For Al3GaInP5 (R3m), we want the biaxial strain in the (0001) plane that gives a density of 3.197 g/cm³ within 0.009 g/cm³. Calculations with PET-MAD-S 1.6 in UPET 0.3.1 settle this. Only the settings 0, +1.2, +2.4 and +3.6 % are available for runs.

Starting at 0 %, we get 3.253 g/cm³. The current result is too high. We know that stretching a crystal usually lowers its density, so we move to +1.2 %, and the value there is 3.195 g/cm³. That is within the tolerance, which ends the search after two runs. An interpolation between the runs puts the exact value of 3.197 g/cm³ at about +1.16 %.